For Au (fcc), the volume per atom depends on the isotropic strain. Runs with PBEsol in the unnamed code find the isotropic strain that gives 18.3 Å³, within 0.1 Å³. Calculations can be done at 0, +2.52, +3.72 and +3.89 % and at no other setting.

Start at +3.72 %. The run gives 19.0 Å³.

The value so far is too high. Since a stretched lattice has more volume per atom, the next setting is +2.52 %. It gives 18.3 Å³. The target 18.3 Å³ is met within the tolerance. The search ends here.